At which biaxial strain in the (001) plane does the birefringence of Si3N4 (Fd-3m) come to -0.015, within 0.002? Calculations with PBE in VASP give the answer. Results can be looked up for the settings -1, -0.5, 0, +0.5 and +1 %, but not for any intermediate setting.

The first run, at −0.5 %, gives 0.008. The result is above the target. A single run does not tell us the direction, so a second one follows at −1 %, giving 0.016. From a linear estimate based on the last two runs, the target should lie at about +0.94 %. Running at +1 %, the closest available setting, gives -0.016. The result lies within the tolerance, and no further runs are needed.